## Screening of crystals that contain aluminium by minimum direct gap

The minimum direct gap was to come to 1.0 eV, within 0.2 eV, for one of 14 crystals that contain aluminium. The candidates were calculated singly with HSE06@PBE in GPAW 26.7.0. The crystal structures had been relaxed with PBE beforehand. The mean atomic mass of each candidate was already known and is listed below.

| candidate | mean atomic mass (u) |
|---|---|
| MgAl4CdO8 (F-43m) | 26.6 |
| Al6Ga2P7N (Cm) | 33.3 |
| Al5GaAsP5 (Cm) | 36.2 |
| Al3GaS6 (R3) | 34.3 |
| Al2GaInSb4 (P-42m) | 90.7 |
| LuAlO3 (P6_3/mmc) | 50.0 |
| Al5GaAs6 (P3m1) | 54.5 |
| Al5InP6 (Cm) | 36.3 |
| YAl5N6 (P3m1) | 25.7 |
| AlGa2N3 (Imm2) | 34.7 |
| Al2BiSb (P-4m2) | 96.2 |
| BaAl2SnO6 (R32) | 40.6 |
| AlGa4InN6 (P3m1) | 42.1 |
| AlGa5P6 (Pm) | 46.8 |

The candidates were ordered using earlier results for crystals that contain aluminium: in those, a higher mean atomic mass mostly meant a smaller minimum direct gap.

First, MgAl4CdO8 was calculated: 5.1 eV. The value was above the target. A higher mean atomic mass was needed, and Al2GaInSb4, at 90.7 u, gave 0.8 eV. Al2GaInSb4 gave 0.8 eV, which met the target. In all, two runs were made.